### Screening crystals that contain hafnium by band gap

We look for a crystal among 11 crystals that contain hafnium with a band gap of 0.30 eV. A result within 0.02 eV counts. Each candidate is calculated on its own with LDA in FLEUR MaX-R8.1. The relaxation of the structures was done beforehand, with PBE+D3(BJ).

Below is the known mean atomic mass for each candidate.

| candidate | structure | mean atomic mass (u) |
|---|---|---|
| HfSn3Se5S3 | Pm | 85.5 |
| ZrHf2Te3Se3 | P3m1 | 118.7 |
| ZrHfSn2Se2S6 | P3m1 | 71.5 |
| ZrHf2S6 | C2/m | 71.2 |
| Hf2Se3S | P-3m1 | 104.3 |
| Hf3SnS8 | P2/m | 75.9 |
| HfTaTe4 | P2/m | 145.0 |
| Hf2TiS6 | P-3m1 | 66.4 |
| ZrHf2S6 | R-3 | 71.2 |
| HfO2 | CdI2 type | 70.2 |
| ZrHfTiTe6 | R3 | 120.4 |

The choice was guided by earlier results for crystals that contain hafnium. In that group, those with a higher mean atomic mass mostly have a smaller band gap.

The search begins with ZrHfTiTe6. Its band gap is 0.00 eV.

The value is too low, so the next crystal needs a lower mean atomic mass. We try Hf2Se3S (104.3 u) and get 0.20 eV.

The result is below the target. The next candidate should have a lower mean atomic mass. We choose HfSn3Se5S3, at 85.5 u. It gives 0.00 eV.

With HfSn3Se5S3, we got further from the target. This does not fit the rule of thumb. The mean atomic mass is only part of the story. The search continues. Since the result is too low, we look for a lower mean atomic mass. Hf3SnS8 has 75.9 u. Its result is 0.24 eV.

From the last two results, a straight line suggests a mean atomic mass near 73.5 u. We take ZrHfSn2Se2S6, whose mean atomic mass is 71.5 u. The result is 0.30 eV.

This result is within the tolerance, so the search is over. This is the crystal we wanted.